Using PBEsol in VASP 6.6.1, the band gap was calculated for one candidate at a time, to find which of 13 crystals of three elements reaches 2.26 eV, within 0.09 eV.

The candidates are listed below together with their mean atomic mass, which was already available.

| candidate | structure | mean atomic mass (u) |
|---|---|---|
| CoRhRu | P3m1 | 87.64 |
| YAl3N4 | P3m1 | 28.23 |
| Zn2CdSe3 | P6_3mc | 80.01 |
| Nb2VN3 | P-62m | 46.46 |
| InNi2Ag | P-6m2 | 85.02 |
| AlRhIr | Pmmm | 107.37 |
| CrRu3Si4 | R3 | 58.44 |
| Hf2N2O | P-3m1 | 80.20 |
| FeNiPt | P3m1 | 103.21 |
| CaAs2C | R-3m | 50.48 |
| LiSbF6 | Fm-3m | 30.34 |
| Na2PtC2 | P-3m1 | 53.02 |
| TaNbS5 | P2/m | 62.02 |

Within crystals of three elements, the mean atomic mass and the band gap have mostly moved in opposite directions in earlier results: a higher mean atomic mass, a smaller band gap. That helps decide where to look.

The first candidate is Na2PtC2, whose band gap comes out at 0.19 eV. That is too low, so a crystal with a lower mean atomic mass comes next: YAl3N4, with a mean atomic mass of 28.23 u. It gives 2.29 eV. The search is finished: this is the crystal that was sought, found after two runs.